At what share of P replaced by As does the lattice parameter b of Au4Pb2SbP3 (Cm) reach 3.49 Å, within 0.01 Å? This is determined by calculations with PET-MAD-S 1.6 in UPET 0.3.1. Calculations are possible at 0, 33.3, 66.7 and 100 % and at no other settings.

The initial run at 0 % gives a value of 3.42 Å. Since the first run was made at an extreme setting and returned a value that was too low, the search can continue in one direction only. The next run used 66.7 % and gave 3.52 Å. From a straight line through the last two points, about 47 % is expected to meet the target. The nearest setting is 33.3 %, and it gives 3.49 Å. Since this is within the tolerance, the search is closed, having taken three runs in total.